It is to be found which of 11 crystals that contain sulfur reaches a longitudinal speed of sound of 4.187 km/s to within 0.080 km/s. For this, MACE-MPA-0 calculations in MACE 0.3.16 are run on one candidate at a time.

For each candidate, the mean nearest-neighbour distance has been determined in earlier calculations. These values are collected in the table below.

| candidate | mean nearest-neighbour distance (Å) |
|---|---|
| NaCu3SO (R3m) | 1.95 |
| ZnHgS2 (R3m) | 2.42 |
| MnHgS2 (Cm) | 2.46 |
| InMo4S8 (F-43m) | 2.39 |
| Sn4SeSO6 (R3m) | 2.22 |
| Sn4Pb2Se5S (Cm) | 3.00 |
| Zn5Te4S (R3m) | 2.59 |
| Al2CuAgS4 (I-4) | 2.32 |
| Zn2CdHgS4 (P-42m) | 2.43 |
| Fe2GeSeS2 (Pc) | 2.24 |
| Zn3Hg2Se4S (R3m) | 2.49 |

For crystals that contain sulfur, it is known from earlier results that a larger mean nearest-neighbour distance mostly goes with a lower longitudinal speed of sound. Candidates are chosen with this in mind.

A first calculation was made for MnHgS2, giving 3.437 km/s.

Since the result was too low, Fe2GeSeS2 was chosen next for its smaller mean nearest-neighbour distance of 2.24 Å. A value of 6.051 km/s was obtained.

According to a straight line through the last two results, a mean nearest-neighbour distance of about 2.40 Å is needed. The nearest remaining candidate, InMo4S8 (2.39 Å), gave 5.500 km/s.

Since the result was too high, Zn2CdHgS4 was chosen next for its larger mean nearest-neighbour distance of 2.43 Å. A value of 4.175 km/s was obtained.

Since this crystal meets the target, it is taken as the result of the search, which required four runs.